Which of 8 crystals that contain carbon has a mean nearest-neighbour distance of 2.41 Å, within 0.01 Å? We calculate the mean nearest-neighbour distance for one candidate at a time, with LDA in SIESTA. For all candidates the mean atomic mass is known in advance. Here it is:

| candidate | structure | mean atomic mass (u) |
|---|---|---|
| Ge2Se6C | C222 | 70.12 |
| Si3GeC2 | P3m1 | 30.15 |
| GeSn2C2 | R3m | 66.81 |
| Ti4CN3 | C2/m | 30.69 |
| Ge3Sn4C | P-43m | 88.09 |
| ZrSi4Ge2C3 | Imm2 | 38.49 |
| Hf3TiC4 | Cmmm | 78.92 |
| MgSnSeC | R3m | 58.50 |

Among crystals that contain carbon, a higher mean atomic mass mostly goes with a larger mean nearest-neighbour distance, as earlier results show. This guides our next pick. Candidate one is GeSn2C2. The calculation gives 2.15 Å. This is too low. So we pick a crystal with a higher mean atomic mass: Ge3Sn4C, with 88.09 u. It gives 2.41 Å. Target met: Ge3Sn4C yields 2.41 Å. This takes two runs.